Searching crystals of space group I-42m for a wanted formation energy

Out of 14 crystals of space group I-42m, we want the one with a formation energy of -1.9269 eV/atom, within 0.0700 eV/atom. Calculations use r2SCAN in GPAW and treat one candidate at a time. From earlier calculations we have the following values of mean nearest-neighbour distance for the candidates.

```
candidate   mean nearest-neighbour distance (Å)
CdCu2SnTe4                               2.6411
Li3PS4                                   2.2063
MgZn3O4                                  1.9674
Ga4Sb3As                                 2.5469
BaCaRu2O6                                2.1104
ZnCu2PbSe4                               2.4588
ZnAg2SnS4                                2.4082
ZnAg2PbS4                                2.4182
ZnCu2GeTe4                               2.5772
B4Sb3As                                  2.1603
ZnAg2GeS4                                2.3323
Ag2HgSiTe4                               2.6414
GaAg2BiS4                                2.4170
Ag3PS4                                   2.2522
```

Among crystals of space group I-42m, a larger mean nearest-neighbour distance has so far mostly gone with a higher formation energy. This guides the choice of the next candidate.

Starting with ZnAg2SnS4, we find a formation energy of -0.4985 eV/atom.

That is too high, so the next candidate has a smaller mean nearest-neighbour distance: MgZn3O4, with 1.9674 Å. It gives -1.9287 eV/atom.

This crystal matches the target of -1.9269 eV/atom, and the search ends after two runs.